For Os (hcp), we search for the biaxial strain in the (0001) plane that yields a product of resistivity and mean free path of 5.31 ×10⁻¹⁶ Ω m², allowing a deviation of 0.02 ×10⁻¹⁶ Ω m². Each trial is a calculation with PBEsol in the unnamed code. In answering it, we can draw only on calculations at -1.6, -0.8, 0, +0.8 and +1.6 %, the settings at which runs are possible.

The search opens with a run at 0 %, and the result is 5.49 ×10⁻¹⁶ Ω m². Because the value exceeds the target and one point alone does not reveal the trend, we add a run at +1.6 %, which yields 5.68 ×10⁻¹⁶ Ω m². If the last two results are joined by a straight line, the target falls at about −1.52 %. The closest setting on offer is −1.6 %, which gives 5.32 ×10⁻¹⁶ Ω m². With this result inside the tolerance, the search stops, having taken three runs in total.